In this example we search for a value of the pressure. At that value, the Fermi velocity of ZrNbSi2 (Pmmm) should be 5.205 ×10⁵ m/s, give or take 0.010 ×10⁵ m/s. We use LDA (VWN) in FLEUR for every run. The structures used here were not relaxed with the same method. They were relaxed beforehand with PBEsol. Only the following settings can be chosen for a run: 0, 2.5, 5, 7.5 and 10 GPa.

Let us start with 0 GPa. The result is 5.131 ×10⁵ m/s.

A result that is too low at the outermost setting leaves only one direction open. The subsequent run therefore used 2.5 GPa, for which the value was 5.163 ×10⁵ m/s.

Draw a straight line through the last two runs. It reaches the target at about 5.8 GPa. The nearest available setting is 5 GPa, which gives 5.203 ×10⁵ m/s.

This is within the tolerance. So the search stops here.